Take NaCNO (R3m). We change its pressure until the lattice parameter a is 3.263 Å, within 0.010 Å. The calculations are r2SCAN, done in VASP. The catch is that runs exist for 0, 2, 4 and 8 GPa and for nothing in between.

At 0 GPa, the first run gives 3.561 Å. The value came out too high. What we know is that pressure usually shortens the lattice parameters. So 4 GPa is the sensible next step. It gives 3.378 Å.

The last two runs define a straight line. That line reaches the target around 6.5 GPa. So we go to 8 GPa, which gives 3.261 Å. This meets the target 3.263 Å within the tolerance. No more runs are needed.